Ge2SeS (R-3m): finding the pressure that gives the wanted lattice parameter c

This report tracks a search: we vary the pressure for Ge2SeS (R-3m) until its lattice parameter c reaches 18.8202 Å within 0.0300 Å, calculating with PBE in VASP. At present the workflow accepts just the settings 0, 2, 4 and 6 GPa.

The first result is 19.2043 Å, at 0 GPa.

The current value is too high, and pressure usually shortens the lattice parameters. The next run therefore uses 4 GPa and returns 18.8282 Å.

The value is close enough to 18.8202 Å, so no further runs follow.